# Finding the pressure that gives AlB3PN3 (Imm2) a chosen minimum direct gap

We look for the pressure at which the minimum direct gap of AlB3PN3 (Imm2) reaches 2.04 eV within 0.01 eV, and answer this with PBE calculations in Quantum ESPRESSO. The crystal structures come from an earlier relaxation with rev-vdW-DF2. Only the settings 0, 1.5, 3, 4.5 and 6 GPa are open to calculation.

A first calculation at 3 GPa gives 2.07 eV. This lies above the target, and a single run does not show which way to go, so we make a second run at 4.5 GPa, which gives 2.03 eV. The value falls within the tolerance, and the search concludes here. Between the runs, the value of exactly 2.04 eV corresponds to about 4.12 GPa.